Using mBJ in VASP 6.6.1, we look for the strain along [1-100] under uniaxial stress that brings the band gap of BN (P6_3/mmc) to 5.40 eV, within 0.01 eV. Before these calculations, the structures had been relaxed with another method, rev-vdW-DF2. You may choose only among -3, -1.5, 0, +1.5 and +3 %, since no other settings can be run.

As a starting point, we take −1.5 %. The result is 5.37 eV. That is too low. To find out which way to move, a second run at 0 % is needed. It gives 5.32 eV. Following a straight line through the last two points, the target should lie near −2.4 %. So the next run is at −3 %, the closest setting, and gives 5.40 eV. The run at −3 % gives 5.40 eV, which is close enough to 5.40 eV. In total, the search took three runs.